We look for a minimum direct gap of 1.23 eV, within 0.10 eV, among 8 crystals that contain lead. One crystal is calculated at a time. The method is PBEsol, and the program is VASP 6.6.1. The following values of the mean nearest-neighbour distance were calculated earlier. There is one per candidate.

| candidate | structure | mean nearest-neighbour distance (Å) |
|---|---|---|
| Rb2PbO3 | Cmcm | 2.3180 |
| SrZrHfPbO6 | I-4 | 2.1787 |
| Pb3TeSe2 | I4/mmm | 3.0523 |
| Ti3SnPb2O9 | P4/mmm | 2.1166 |
| CdPb3Te4 | C2/m | 3.0997 |
| BaZr2PbO6 | P4/mmm | 2.2499 |
| ZrHfSnPb3O9 | P3m1 | 2.1156 |
| Pb2SeSO6 | Pm | 1.8129 |

Candidates are chosen with one trend in mind. In earlier results for crystals that contain lead, those with a larger mean nearest-neighbour distance mostly show a smaller minimum direct gap.

The first candidate is BaZr2PbO6. Its minimum direct gap comes out as 3.43 eV. The value is too high. The next crystal, CdPb3Te4, has a larger mean nearest-neighbour distance of 3.0997 Å. The result is 1.00 eV. The linear estimate for the mean nearest-neighbour distance is about 3.0193 Å. Of the remaining crystals, Pb3TeSe2 is closest, at 3.0523 Å. The value is 0.19 eV. The result for Pb3TeSe2 moved away from the target, against the rule of thumb. So the mean nearest-neighbour distance is not all that counts. The search goes on. Next, with a smaller mean nearest-neighbour distance: Rb2PbO3 (2.3180 Å), giving 1.31 eV. This crystal is the one that was searched for.